# Which of the crystals of space group P4/mbm that contain oxygen has the wanted density

The task is to find which of 9 crystals of space group P4/mbm that contain oxygen has a density of 7.1 g/cm³, give or take 0.1 g/cm³. Each candidate is calculated in turn with LDA, using SIESTA. The mean atomic mass of every candidate is already known and is listed in the table below.

| candidate | mean atomic mass (u) |
|---|---|
| Sr2ZrHfO6 | 54 |
| Sr2NbRuO6 | 47 |
| SrTiO3 | 37 |
| NaTaO3 | 50 |
| LiNbO3 | 30 |
| AgSbO3 | 56 |
| Sr2ZrRuO6 | 46 |
| Sr2HfRuO6 | 55 |
| NaNbO3 | 33 |

Previous results for crystals of space group P4/mbm that contain oxygen point to a pattern. Those with a higher mean atomic mass tend to have a higher density, and this pattern steers the search. Starting with Sr2HfRuO6, we find a density of 7.5 g/cm³. To bring the value down toward the target, we take NaTaO3, with a lower mean atomic mass of 50 u. Its result is 7.3 g/cm³. A straight line through the last two results puts the target at a mean atomic mass of about 45 u. Of the candidates left, Sr2ZrRuO6 comes nearest (46 u), and it gives 6.2 g/cm³. Joining the last two results with a straight line points to a mean atomic mass near 49 u. The closest remaining candidate is Sr2NbRuO6, at 47 u, which yields 6.4 g/cm³. That is where the search ends without a match. Judging by the results so far and the rule that guided the search, the crystal we are after should have a mean atomic mass between 47 u and 50 u, yet none of the candidates not yet tried falls in that range. The closest result, 7.3 g/cm³, came from NaTaO3.